The task is to find, among 12 crystals of space group P-1, a crystal with a formation energy of -1.6668 eV/atom. The tolerance is 0.1000 eV/atom. The calculations use MACE-MPA-0 in MACE, one candidate at a time. The following table lists the mean nearest-neighbour distance of the candidates. Each value is taken from earlier calculations.

```
candidate,mean nearest-neighbour distance (Å)
HfSiSn2O8,1.909
NiPd2PtSi4,2.389
Cs2Li2SiO4,2.027
ZrTa8Nb,2.858
PdPtAs4,2.453
LuGaAg2O4,2.073
LaB2ClO4,1.681
K4PbO4,2.382
ReSb4,2.667
Rb4GeO4,2.242
Li4SnO4,1.978
Ba2ZrHfAg4O8,2.149
```

Earlier results for crystals of space group P-1 help here. In them, mean nearest-neighbour distance and formation energy mostly increase together. The choice of candidate follows from this. Li4SnO4 is the first candidate. It gives a formation energy of -1.9403 eV/atom. This is below the target. A larger mean nearest-neighbour distance should help. LuGaAg2O4 has a mean nearest-neighbour distance of 2.073 Å, and its result is -1.8877 eV/atom. A straight line through the last two results puts the target at a mean nearest-neighbour distance of about 2.472 Å. Among the remaining candidates, PdPtAs4 comes nearest, at 2.453 Å. It gives -0.3135 eV/atom. The last two results define a straight line. That line reaches the target at a mean nearest-neighbour distance of about 2.126 Å. Of the candidates left, Ba2ZrHfAg4O8 is nearest (2.149 Å). It yields -2.1066 eV/atom. Drawing a straight line through the two latest results gives a mean nearest-neighbour distance of about 2.224 Å. The nearest candidate left is Rb4GeO4, with a mean nearest-neighbour distance of 2.242 Å. Its result is -1.7142 eV/atom. The value meets the target of -1.6668 eV/atom. The search ends with this crystal.